I want to find the share of S replaced by Se at which MoTeS (single layer) has a lattice parameter b of 17.504 Å, within 0.020 Å. For this, I run PBEsol calculations in the unnamed code. My calculations are restricted to the settings 0, 33.3, 66.7 and 100 %, so I cannot evaluate any value in between.

I start at 66.7 %. The result is 17.386 Å. With the value below the target and only one run done, I probe at 0 %. The result is 17.081 Å. The linear estimate from the last two runs is about 93 %. The closest setting is 100 %. It gives 17.510 Å. With this the target is met, and I close the search after three runs.